The aim is to identify one of 11 crystals of space group R-3m with a maximum zone-centre phonon frequency without LO shift of 148.15 cm⁻¹, accurate to 20.00 cm⁻¹, and LDA calculations in Quantum ESPRESSO are carried out candidate by candidate. Earlier calculations provide the bulk modulus for every candidate, as summarised below.

| candidate | bulk modulus (GPa) |
|---|---|
| Al2PN | 157 |
| Al2AsP | 101 |
| V2CO | 291 |
| AgBiF4 | 83 |
| LiSbTe2 | 39 |
| Ca2PCl | 44 |
| Ca2PBr | 43 |
| CaCN2 | 84 |
| LiBiF4 | 57 |
| MgHgO2 | 116 |
| Ba2AsCl | 33 |

For crystals of space group R-3m, earlier results show that the bulk modulus and the maximum zone-centre phonon frequency without LO shift mostly rise together, with a higher bulk modulus usually coinciding with a higher maximum zone-centre phonon frequency without LO shift, and the search made use of this. CaCN2 is taken as the first candidate and yields 2114.88 cm⁻¹. As the result exceeds the target, the search turns to a crystal with a lower bulk modulus, namely LiSbTe2 (39 GPa), and obtains 223.49 cm⁻¹. On a linear estimate from the two latest results, the target corresponds to a bulk modulus of roughly 37 GPa, so Ba2AsCl (33 GPa), the closest of those left, is calculated next and yields 152.69 cm⁻¹. This value matches the target of 148.15 cm⁻¹ within the tolerance, so this crystal is the one sought.